# Finding the strain along [001] under uniaxial stress that gives ZnCdHg2Te4 (Pmm2) a target volume per atom

The aim is to find the strain along [001] under uniaxial stress that brings the volume per atom of ZnCdHg2Te4 (Pmm2) to 34.759 Å³, within 0.020 Å³. Each run is a rev-vdW-DF2 calculation in CP2K 2026.2. For reference, the available settings are -2.4, -1.2, 0, +1.2 and +2.4 %, and no others.

The first run, at 0 %, gives 34.674 Å³.

So far the result is too low, and stretching a crystal usually gives it more volume. The search therefore continues with +2.4 %, and the value becomes 34.836 Å³.

A straight line through the last two runs reaches the target at about +1.3 %. The nearest available setting is +1.2 %, which gives 34.756 Å³.

That is close enough to the target of 34.759 Å³, and the search stops here.